### Finding the biaxial strain in the (100) plane that gives Cu2ZnSnSe4 (I-4) a desired density

Calculations with SevenNet-0 in SevenNet are used to determine the biaxial strain in the (100) plane at which Cu2ZnSnSe4 (I-4) reaches a density of 5.359 g/cm³, allowing a deviation of 0.004 g/cm³. Calculations are available only at 0, +1, +2 and +3 %, so the answer can be given only in terms of these settings.

A first calculation at +2 % gives a value of 5.383 g/cm³. The present value is too high. Given that stretching a crystal usually lowers its density, the appropriate step is towards +3 %, and the run at that setting returned 5.356 g/cm³. This falls within the tolerance around the target of 5.359 g/cm³, so the search closes after two runs. Interpolation between the calculated points places the setting for exactly 5.359 g/cm³ at about +2.89 %.